# Finding the pressure that gives HfSiC2 (P6_3mc) a target band gap

At which pressure does the band gap of HfSiC2 (P6_3mc) come to 1.75 eV, within 0.01 eV? Calculations with HSE06@PBE in GPAW answer the question. The crystal structures come from an earlier relaxation with PBEsol. The data set contains runs at 0, 2.5, 5, 7.5 and 10 GPa only.

The first run, at 0 GPa, gives 1.81 eV. A value that is too high at the outermost setting leaves only one direction open. The search therefore tries 2.5 GPa next and obtains 1.78 eV.

Drawing a straight line through the last two results, we expect the target at about 5.0 GPa. The run at 5 GPa, the nearest option, yields 1.75 eV. This value falls within the tolerance of the target, so the search ends here after three runs.

The following table records all runs from this section in the order they ran.

```json
[
  {"pressure (GPa)": 0, "band gap (eV)": 1.81},
  {"pressure (GPa)": 2.5, "band gap (eV)": 1.78},
  {"pressure (GPa)": 5, "band gap (eV)": 1.75}
]
```